Setting the pressure for a target lattice parameter a in AlMo3 (Pm-3n)

Calculations with PBEsol in Quantum ESPRESSO are used to find the pressure at which the lattice parameter a of AlMo3 (Pm-3n) comes to 4.8802 Å, within 0.0040 Å. The available runs cover 0, 3, 6 and 12 GPa and nothing in between.

The search opens at 0 GPa, where the result is 4.9166 Å. The value so far is too high. Since pressure usually shortens the lattice parameters, the next setting to try is 3 GPa, which gives 4.8966 Å. A straight line through the last two runs reaches the target at about 5.5 GPa. The nearest available setting is 6 GPa, which gives 4.8776 Å. This result falls inside the tolerance, and the search stops here.